The following question is considered: which of 12 crystals that contain hydrogen has a mean nearest-neighbour distance of 2.710 Å, within 0.050 Å? The mean nearest-neighbour distance is obtained with PBE in VASP, one candidate after another.

The mean atomic mass of each candidate is already known and is listed in the table below.

| candidate | mean atomic mass (u) |
|---|---|
| ZrCo2H4 (I4_1/a) | 30 |
| YAuH2O4 (Pm) | 44 |
| CrH2 (I4/mmm) | 18 |
| KLiH2O2 (Amm2) | 13 |
| GaHO2 (Pmn2_1) | 26 |
| KAs2HO6 (P2_1/c) | 29 |
| SnH2 (fluorite) | 40 |
| Sr5Ge3H (I4/mcm) | 73 |
| Li2H2SO (Pm) | 11 |
| TiH2 (fluorite) | 17 |
| HfTiFe2H2 (Amm2) | 57 |
| SrHCl (P4/nmm) | 41 |

Earlier results for crystals that contain hydrogen show that those with a higher mean atomic mass mostly have a larger mean nearest-neighbour distance. This is used to guide the choice of candidates. The calculation is first performed for KAs2HO6, yielding a mean nearest-neighbour distance of 1.701 Å. A crystal with a higher mean atomic mass is needed because the last value is too low. The choice falls on Sr5Ge3H (mean atomic mass 73 u), which gives 2.717 Å. The target of 2.710 Å is met within the tolerance, and the search among the crystals ends here.